# Finding the pressure that gives NiCu7 (Cmmm) a chosen density

At which pressure does the density of NiCu7 (Cmmm) reach 9.265 g/cm³, within 0.040 g/cm³? Calculations with PBE in SIESTA answer this. The possible settings are 0, 4, 8, 12 and 16 GPa. Values between them were not calculated.

The first run, at 12 GPa, gives 9.562 g/cm³. So far the value was too high. The search moved to 8 GPa because pressure raises the density. This run gave 9.381 g/cm³. The last two runs define a straight line. It meets the target at about 5.4 GPa. The next run is at 4 GPa, the nearest setting. The result is 9.164 g/cm³. Neither 4 GPa nor 8 GPa gives a result within the tolerance, although the target of 9.265 g/cm³ lies between them. They are neighbouring settings. The closer value, 9.164 g/cm³, belongs to 4 GPa. A straight line between the two results reaches the target at about 5.9 GPa.

Each run described above is listed below. The rows follow the order of the runs.

| pressure (GPa) | density (g/cm³) |
|---|---|
| 12 | 9.562 |
| 8 | 9.381 |
| 4 | 9.164 |